Can one of 12 crystals that contain aluminium reach a density of 4.113 g/cm³? A match within 0.100 g/cm³ counts. We test candidates one after another with PET-OMAD-S, run in UPET. We already know the mean atomic mass of all candidates. Here it is.

| candidate | structure | mean atomic mass (u) |
|---|---|---|
| Sc5AlN6 | P31m | 28.0 |
| Al2AsP | Imm2 | 40.0 |
| Sc6AlInN8 | P-42m | 32.7 |
| AlGaPN | Pmm2 | 35.4 |
| Al3Ni2Cu3 | C2/m | 48.6 |
| AlIn3 | Cu3Au type | 92.9 |
| Al2CdSnSb4 | Cm | 96.5 |
| ScAlSb2 | R3m | 78.9 |
| AlGaSbP | P222_1 | 62.4 |
| Al3Cu | C2/m | 36.1 |
| TaAl | CsCl type | 104.0 |
| AlAgSe2 | I-42d | 73.2 |

For crystals that contain aluminium, earlier results point one way. When the mean atomic mass is higher, the density is mostly higher too. That helps decide which candidate to try. First up is AlAgSe2, with a density of 5.049 g/cm³. To bring the value down, we need a lower mean atomic mass. AlGaSbP has 62.4 u and gives 4.275 g/cm³. That is too high. So the next crystal should have a lower mean atomic mass. We pick Al3Ni2Cu3, with 48.6 u. It gives 6.613 g/cm³. This goes the wrong way. Al3Ni2Cu3 did not follow the trend, which shows that the mean atomic mass alone does not decide. We continue. To bring the value down, we need a lower mean atomic mass. Sc5AlN6 has 28.0 u and gives 3.685 g/cm³. Fitting a straight line to the last two results gives a mean atomic mass of about 31.0 u. So Sc6AlInN8 is next, at 32.7 u. Its result is 3.932 g/cm³. A straight line through the last two results puts the target at a mean atomic mass of about 36.1 u. Of the crystals left, Al3Cu comes closest, at 36.1 u. It gives 4.078 g/cm³. The result is within the tolerance of the target value. This crystal is the answer.